**A target change in volume per atom among point defects in crystals that contain selenium**

We seek, among 9 point defects in crystals that contain selenium, a crystal whose change in volume per atom equals -3.3 % to within 0.1 %. Each candidate is computed in turn with SevenNet-l3i5+D3(BJ) in SevenNet.

The table below lists the distance to the site's neighbours of each candidate, known from earlier calculations.

```
candidate    crystal structure                                                                 defect  mean distance to neighbours (Å)
MoSeS                     P3m1                                                               8.33% As                             2.54
Zn4Be2Se3S3                 Cm                                             Cl-doped, cell of 36 atoms                             2.50
Ga8Te3Se4S                P3m1                                             Zn-doped, cell of 48 atoms                             2.46
SiSe2                     Ibam                                                                12.5% B                             2.08
Ga3InSe3S                 P3m1                                                               16.7% Cd                             2.62
FeSe2                     Pnnm                                             Sb-doped, cell of 24 atoms                             2.51
CdPSe3                     R-3                                                                  25% S                             2.27
ZnSe                  wurtzite  Bi-doped, +0.75% biaxial strain in the (0001) plane, cell of 36 atoms                             2.63
Hf2Se3S                  P-3m1                                              P-doped, cell of 36 atoms                             2.55
```

Guided by earlier results for point defects in crystals that contain selenium, in which a larger distance to the site's neighbours mostly accompanies a larger change in volume per atom, the search picks candidates accordingly.

First in line is P-doped Hf2Se3S, with a change in volume per atom of -0.3 %.

Next is CdPSe3 with 25% S, whose distance to the site's neighbours of 2.27 Å is smaller. Its result is 0.1 %.

With CdPSe3 with 25% S, the rule of thumb based on distance to the site's neighbours fails, and the result moves away from the target. The search continues. Since the value is too high, SiSe2 with 12.5% B is tried next, having a smaller distance to the site's neighbours of 2.08 Å. It yields -3.4 %.

Matching the target of -3.3 %, this crystal is the one sought, found after three runs.